Control of the uniaxial stress of SiC (wurtzite) by the strain along [0001] under uniaxial stress

Calculations with Vashishta in LAMMPS 22 Jul 2025 are used to find the strain along [0001] under uniaxial stress that brings the uniaxial stress of SiC (wurtzite) to 8.1 GPa, within 0.8 GPa. Calculations are available only at the following settings: -2.4, -1.2, +1.2 and +2.4 %.

The run at -1.2 % comes first and gives -3.5 GPa. The result is too low, and because more stretching needs more tensile stress, the next setting is +2.4 %. It yields 8.3 GPa. The result meets the target of 8.1 GPa within the tolerance, so no further run is needed. The search took two runs. Interpolation between the runs places exactly 8.1 GPa at about +2.34 %.